Among 12 crystals of space group Fm-3m, we search for one with a degree of spin polarisation near the Fermi level of 45 % within 4 %. Candidates are computed one by one using PBEsol in SIESTA 5.4.2. For every candidate, mean atomic mass is known in advance:

```
candidate   mean atomic mass (u)
Sr2NiReO6                     52
Rb2LiMnF6                     35
CoPt7                        178
K2LiMnF6                      25
Ti3Ga                         53
Sr2FeMoSe6                    80
La2ScFeSe6                    85
Sr2VMnO6                      38
Au7Mo                        184
Ba2ScRuO6                     52
Ca2ZrRuO6                     37
FeW3                         152
```

For crystals of space group Fm-3m, earlier results show that a higher mean atomic mass mostly goes with a lower degree of spin polarisation near the Fermi level. This trend guides the choice of the next candidate. The calculation for Sr2FeMoSe6 comes first and returns 4 %. A lower mean atomic mass is needed, and K2LiMnF6 (25 u) is calculated next, returning 100 %. Linear estimation from the latest pair suggests a mean atomic mass near 57 u, so Ti3Ga (53 u) is next, yielding 1 %. Following a straight line through the last two results points to a mean atomic mass of roughly 41 u. The nearest candidate, Sr2VMnO6 with 38 u, gives 66 %. Next is Sr2NiReO6, whose mean atomic mass of 52 u is higher. Its result is 43 %. This identifies the crystal sought, which concludes the search.